Finding the strain along [110] under uniaxial stress that gives GaAlP2 (P-4m2) a target band gap

At what strain along [110] under uniaxial stress does GaAlP2 (P-4m2) reach a band gap of 1.31 eV, to within 0.01 eV? Calculations with PBEsol in VASP can settle this. The choice is limited to -2.25, -1.5, -0.75 and 0 %, so any answer has to be one of those.

The first run, at 0 %, gives 1.46 eV. Too high on the first try, and that try was already at one end of the range. So the remaining candidates all lie on one side, and the next run uses −0.75 %, giving 1.38 eV. The linear estimate through the last two runs is about −1.41 %. Running the nearest setting, −1.5 %, gives 1.31 eV. That is within the tolerance, so the search stops here.